How I picked one of the crystals that contain zirconium for its transverse speed of sound

I wanted to find, among 12 crystals that contain zirconium, one with a transverse speed of sound of 3.402 km/s give or take 0.100 km/s. Each candidate was calculated in turn with PBEsol in the unnamed plane-wave code. Here is the volume per atom for each candidate, taken from earlier calculations:

```
candidate    structure  volume per atom (Å³)
ZrTiVN3           Imm2                  9.93
ZrNbSi            P3m1                 18.84
Zr3TiNb2N6        C2/m                 10.97
ZrWSi             P3m1                 17.71
Zr5TiO6            P-6                 12.16
Zr2TaGe6          C222                 16.95
Zr2TiSi2        P4/mbm                 17.25
Sr3ZrTiRuO9       P3m1                 12.52
ZrHfAl4          F-43m                 17.13
ZrPtGe2         P4/nmm                 16.96
ScZrN2            Pmmn                 11.45
ZrTiC2           P-3m1                 11.33
```

In earlier results for crystals that contain zirconium, the ones with a larger volume per atom mostly had a lower transverse speed of sound, which is what I used here.

I started with Sr3ZrTiRuO9, which gives 4.098 km/s. With the value too high, the next candidate is Zr2TaGe6, with a larger volume per atom (16.95 Å³). It yields 3.469 km/s. So this is the crystal I was looking for.